We look for a crystal with a density of 5.12 g/cm³, within 0.50 g/cm³, among 13 crystals of the WC type, calculating one candidate after another with PBEsol in the unnamed plane-wave code. The mean atomic mass of each candidate is already known, and is listed below.

| candidate | mean atomic mass (u) |
|---|---|
| KLi | 23.02 |
| SrO | 51.81 |
| PtMo | 145.52 |
| TaAs | 127.94 |
| BaBe | 73.17 |
| SiO | 22.04 |
| TaS | 106.50 |
| MgO | 20.15 |
| TaN | 97.48 |
| AlSn | 72.85 |
| WC | 97.93 |
| TiAl | 37.42 |
| AgAu | 152.42 |

Earlier results for crystals of the WC type show that those with a higher mean atomic mass mostly have a higher density as well, which helps to guide the choice.

Beginning with AgAu, we obtain a density of 15.02 g/cm³. That is too high, so the next candidate should have a lower mean atomic mass: AlSn, with 72.85 u. It gives 4.96 g/cm³. This is the crystal being sought, so the search ends here.